### Target band gap of AlB6N7 (Fmm2): scan in pressure

This section finds the pressure giving AlB6N7 (Fmm2) a band gap of 3.210 eV, within 0.030 eV, using r2SCAN+D3(BJ) calculations in VASP. No runs are provided outside the set 0, 1, 2 and 4 GPa.

The first run, at 2 GPa, gives 3.435 eV. Too high. To find the direction, the next run is made at 4 GPa, giving 3.204 eV. This value meets the target within the tolerance, and the search is finished after two runs.